### Screening crystals that contain indium for a chosen minimum optical phonon frequency

The task: find which of 10 crystals that contain indium reaches a minimum optical phonon frequency of 133.2 cm⁻¹, within 4.0 cm⁻¹, calculating one candidate at a time with PBEsol in ABINIT.

Known values of bulk modulus from earlier calculations:

<table>
<tr><th>candidate</th><th>bulk modulus (GPa)</th></tr>
<tr><td>ScInN2 (P4/mmm)</td><td>193.69</td></tr>
<tr><td>Ga3InSb4 (P-4m2)</td><td>48.64</td></tr>
<tr><td>ScInN2 (P-4m2)</td><td>140.87</td></tr>
<tr><td>ZnIn2 (fluorite)</td><td>49.96</td></tr>
<tr><td>YScInN3 (I4mm)</td><td>177.19</td></tr>
<tr><td>ScGa2InO6 (P-3m1)</td><td>190.50</td></tr>
<tr><td>LiInTe2 (P3m1)</td><td>24.39</td></tr>
<tr><td>In2BP3 (I-4m2)</td><td>85.53</td></tr>
<tr><td>CuInS2 (P-4m2)</td><td>75.00</td></tr>
<tr><td>ScInN2 (R-3m)</td><td>195.28</td></tr>
</table>

The choice is guided by earlier results for crystals that contain indium: where the bulk modulus is higher, the minimum optical phonon frequency is mostly higher as well.

First comes ZnIn2, which gives 103.2 cm⁻¹.

The value is too low, so In2BP3 is tried next for its higher bulk modulus of 85.53 GPa. It gives 60.1 cm⁻¹.

Against the rule of thumb, In2BP3 moved the result away from the target. The bulk modulus alone does not decide, and the search continues. Being too low, the result led to the choice of ScInN2 (R-3m), a crystal with a higher bulk modulus of 195.28 GPa, which yielded 132.0 cm⁻¹.

The search therefore ends here with the crystal sought.